# SnC (zinc blende): the strain along [110] under uniaxial stress at which a target transverse strain is reached

This page records a search for the strain along [110] under uniaxial stress that gives SnC (zinc blende) a transverse strain of 0.38 %, within 0.04 %. All runs were made with PBEsol in GPAW 26.7.0. Only the settings -1.6, -0.8, +0.8 and +1.6 % can be used for the runs.

A starting run at +0.8 % yields −0.18 %. It is known that a crystal that is stretched in one direction usually shrinks across it. With the current value too low, the search was therefore moved to −1.6 %, which gave 0.35 %. Since the tolerance is satisfied, the search stops at this point, after two runs.